This section describes a search among 10 crystals of two elements for a maximum zone-centre phonon frequency without LO shift of 226.0 cm⁻¹, with a tolerance of 3.0 cm⁻¹. Calculations are performed with MEAM in LAMMPS, one candidate at a time.

For all candidates, the mean atomic mass is available in advance, as listed below.

| candidate | structure | mean atomic mass (u) |
|---|---|---|
| Cu3Pd | Cu3Au type | 74 |
| CoCu | R-3m | 61 |
| FeNi3 | Cu3Au type | 58 |
| MnCo | CsCl type | 57 |
| V4Pd5 | I4/mmm | 82 |
| Pd4Mo | I4/m | 104 |
| MgAl2 | cubic Laves | 26 |
| MnCo7 | P4/mmm | 58 |
| Li7Mg | P-6m2 | 9 |
| Ni3Pd | Fm-3m | 71 |

Candidates are selected using a trend found in earlier results for crystals of two elements: those with a higher mean atomic mass mostly have a lower maximum zone-centre phonon frequency without LO shift. A first calculation is made for CoCu, yielding 230.8 cm⁻¹. The last result exceeds the target. A candidate with a higher mean atomic mass is therefore calculated: Ni3Pd (71 u), which yields 275.9 cm⁻¹. The result for Ni3Pd moved away from the target, contrary to the rule of thumb, which shows that the mean atomic mass is not the only factor. The search is continued. A higher mean atomic mass is sought in the next candidate because the last result lies above the target. This leads to Pd4Mo, with 104 u, which gives 224.2 cm⁻¹. This crystal is therefore accepted as the one looked for, and the search is concluded.